## Screening films with (11-20) faces for a target surface energy

Which of these 12 films with (11-20) faces comes to a surface energy of 1.6 J/m² within 0.1 J/m²? Candidates are taken one at a time, with PBEsol calculations in VASP 6.6.1.

The table below gives the mean nearest-neighbour distance of every candidate, taken from earlier calculations.

| candidate | crystal structure | film | mean nearest-neighbour distance (Å) |
|---|---|---|---|
| CdGeP2(11-20) | R3m | 4.0 Å | 2.30 |
| FeSe(11-20) | NiAs type | 5.6 Å | 2.31 |
| MgCdSe2(11-20) | P3m1 | 4.3 Å | 2.53 |
| Al2Ga2InAs5(11-20) | R3m | 8.1 Å | 2.46 |
| SnPb4TeS4(11-20) | R3m | 4.2 Å | 2.70 |
| LiVO2(11-20) | R-3m | 8.3 Å | 1.93 |
| ZnCd2Te2Se(11-20) | P3m1 | 4.4 Å | 2.57 |
| CaZnCdSb2(11-20) | P3m1 | 6.8 Å | 2.78 |
| BaGaAg2(11-20) | R-3m | 4.6 Å | 2.80 |
| LuScPCl(11-20) | R3m | 7.6 Å | 2.58 |
| LiCdO2(11-20) | R-3m | 6.4 Å | 2.00 |
| AlBN2(11-20) | P3m1 | 4.3 Å | 1.57 |

For films with (11-20) faces, earlier data show a lower surface energy mostly accompanying a larger mean nearest-neighbour distance. That trend informs which candidate comes next.

The first candidate is LiVO2(11-20), and its surface energy comes out as 1.2 J/m². The value falls short, so we pick AlBN2(11-20), with a smaller mean nearest-neighbour distance of 1.57 Å. Result: 1.6 J/m². This crystal is the one sought, and the search ends.